The strain along a shortest lattice vector under uniaxial stress needed for a chosen band gap in Sb2S3 (single layer)

For Sb2S3 (single layer), which strain along a shortest lattice vector under uniaxial stress brings the band gap to 1.38 eV, within 0.01 eV? We calculate it with PBEsol+D3, using GPAW. The crystal structures were relaxed beforehand with r2SCAN, a different method from the one used here. The settings we can actually compute are -1.6, -0.8, 0, +0.8 and +1.6 %, and no others.

We start at 0 % and get 1.28 eV.

That is too low. One run does not tell us which way to go, so we try -1.6 % next and get 1.38 eV.

That is within the tolerance, so the search stops here.